## Looking through nitrogen vacancies for the right defect formation energy

Which of the 11 nitrogen vacancies has a defect formation energy of 3.15 eV, give or take 0.06 eV? I checked one candidate at a time with PET-MAD-S 1.6 calculations in UPET.

I have listed the outward shift of the neighbours for every candidate below, as known from earlier calculations.

\begin{tabular}{lrrr}
\hline
candidate & crystal structure & defect & mean outward shift of neighbours (Å) \\
\hline
Nb2W2CN3 & Pm & N vacancy (site 3 of 3), cell of 23 atoms & 0.00 \\
TiN & rock salt & N vacancy, cell of 53 atoms & 0.04 \\
AlGa3AsN3 & P3m1 & N vacancy (site 3 of 3), cell of 31 atoms & -0.20 \\
Zr4CN3 & Pm-3m & N vacancy, cell of 31 atoms & 0.04 \\
Sc2InN3 & P-3m1 & N vacancy (next to 3 In and 3 Sc), cell of 23 atoms & -0.01 \\
TiNbCN & I-4m2 & N vacancy (next to 2 Nb and 4 Ti), cell of 31 atoms & 0.05 \\
Al2InPN2 & P3m1 & N vacancy (next to 3 Al and 1 In), cell of 23 atoms & 0.06 \\
ZrHf2Ti2N5 & C2/m & N vacancy (next to 3 Hf, 2 Ti and 1 Zr), cell of 29 atoms & 0.01 \\
ZrHfTiN3 & P3m1 & N vacancy (next to 3 Hf and 3 Ti), cell of 23 atoms & 0.03 \\
Ti3InN4 & Pm-3m & N vacancy (next to 6 Ti), cell of 31 atoms & 0.10 \\
Hf4BN3 & Pm-3m & N vacancy, cell of 31 atoms & 0.05 \\
\hline
\end{tabular}

Earlier results for nitrogen vacancies show that those with a larger outward shift of the neighbours mostly have a higher defect formation energy as well, so I used that to guide the choice.

Starting with the N vacancy in Zr4CN3, I got a defect formation energy of 3.36 eV.

The value was above the target. Going to a smaller outward shift of the neighbours meant the N vacancy in ZrHfTiN3, at 0.03 Å, which gave 3.18 eV.

Since this is within the tolerance, this crystal is the answer, found after two runs.